Finding the share of Ba replaced by Sr that gives Ba6GaBiO2 (P4/mmm) a chosen density

Here we search for one setting. What share of Ba replaced by Sr brings the density of Ba6GaBiO2 (P4/mmm) to 5.639 g/cm³? We accept any result within 0.040 g/cm³. The runs use the unnamed code with r2SCAN+rVV10. Keep in mind that we cannot pick any setting we like. Runs exist for 0, 16.7, 50, 83.3 and 100 % and nothing else.

Run one, at 16.7 %, gives 5.830 g/cm³. We are too high, and one point says nothing about the slope. Next we run at 83.3 %, and get 5.365 g/cm³. A linear estimate from the last two runs puts the target near 44 %. We take the closest setting we have, 50 %. The result is 5.638 g/cm³. The result lies within the tolerance. The search is over after three runs.